The goal is a uniaxial stress of 2.072 GPa for Zr2AlC (P6_3/mmc), within 0.200 GPa. The setting varied is the strain along [0001] under uniaxial stress. Calculations use r2SCAN in VASP 6.6.1. Calculations are restricted to the settings -1, -0.5, +0.5 and +1 %.

The starting setting is +0.5 %. The calculated value there is 1.067 GPa. The value so far is too low. Since more stretching needs more tensile stress, the next setting is taken from the side this points to. That setting is +1 %. It gives 2.112 GPa. The result is close enough to the target. The search finishes after two runs. The exact target of 2.072 GPa corresponds to about +0.981 %, interpolated from the runs.